We want the biaxial strain in the (001) plane at which the strain normal to the plane of Ti2PdIrSi4 (Pm) comes to 2.51 %, give or take 0.50 %. Calculations with PBE in VASP 6.6.1 should tell us. The settings available for runs are -3, -1.5, +1.5 and +3 %, and only those.

First up is +3 %, giving -4.12 %. So far the result is too low. We know that a crystal that is stretched in a plane usually gets thinner across it, so that points to -1.5 % as the next setting. It gives 2.57 %. The search ends here, since this is within the tolerance. Total: two runs. Interpolated between runs, the setting for exactly 2.51 % comes to about -1.46 %.